The question is which uniaxial strain along x gives Ag (fcc) a volume per atom of 17.60 Å³, with a tolerance of 0.04 Å³. PBE calculations in the unnamed code settle it. The available settings are -1.43, -0.81, 0 and +3.05 %. No other setting can be run.

Starting at 0 %, the result is 17.85 Å³. It is known that stretching a crystal usually gives it more volume. Because the current value is too high, the next run used -0.81 % and obtained 17.71 Å³. The last two runs, joined by a straight line, point to about -1.45 %. At -1.43 %, the nearest available setting, the result is 17.60 Å³. Since the result is within the tolerance, the search ends.